Using PET-OMat-S in UPET 0.3.1, candidates from 9 crystals that contain iron are calculated one after another to find a mean nearest-neighbour distance of 2.4306 Å, within 0.0070 Å.

The following table gives the mean atomic mass of each candidate, which is already known.

```
candidate            mean atomic mass (u)
NbFe2 (cubic Laves)                    68
MnFe4Ni3Pt2 (Pm)                       84
MnFeCoSn (F-43m)                       72
FeNi2Pt2 (Imm2)                       113
FeNi2 (Cmmm)                           58
FePb2TeSe2 (P3m1)                     126
MnFe3Co2Pd2 (P4mm)                     69
TaFe6Si6 (P6/mmm)                      53
Li3FeN2 (Ibam)                         17
```

Earlier results for crystals that contain iron show that those with a higher mean atomic mass mostly have a larger mean nearest-neighbour distance, and this guides the choice.

The first candidate is Li3FeN2, with a mean nearest-neighbour distance of 2.0212 Å.

Too low. Next comes MnFeCoSn, whose mean atomic mass is higher, at 72 u, and its result is 2.5819 Å.

Drawing a straight line through the two latest results gives a mean atomic mass of about 57 u. Among the remaining crystals, FeNi2 (58 u) is nearest, with a result of 2.4905 Å.

According to a straight line through the last two points, a mean atomic mass of about 49 u should meet the target. The closest remaining choice, TaFe6Si6 at 53 u, gives 2.3953 Å.

After four runs, the screen ends without a match. Going by the results so far and the rule that guided the search, the wanted crystal should have a mean atomic mass between 53 u and 58 u, yet none of the untried candidates falls in that range. The closest result was that of TaFe6Si6, with 2.3953 Å.